### Step by step: choosing the share of In replaced by Sc for a wanted lattice parameter a in GaInO3 (P6_3/mmc)

In this example, the question is at which share of In replaced by Sc the lattice parameter a of GaInO3 (P6_3/mmc) reaches 3.299 Å, within 0.002 Å. To answer it, we run calculations with r2SCAN in the unnamed code. For this question, the allowed settings are 0, 25, 50, 75 and 100 %. A run at any other setting is not possible.

At 25 %, the first run comes out at 3.313 Å. Too high so far. One run is not enough to tell the direction, so the next calculation is at 75 %, giving 3.296 Å. Between 25 % and 75 % the result crosses the target. A run at 50 %, inside that range, gives 3.304 Å. At the end we have to accept that no setting fits. The target, 3.299 Å, falls between the results for the neighbouring settings 50 % and 75 %, and neither is within the tolerance. Closest is 75 %, at 3.296 Å. If we join the two results with a straight line, it crosses the target at about 66 %.

For reference, here are all the runs from this walkthrough, listed in the order they were carried out.

```
share replaced (%)  a (Å)
25                  3.313
75                  3.296
50                  3.304
```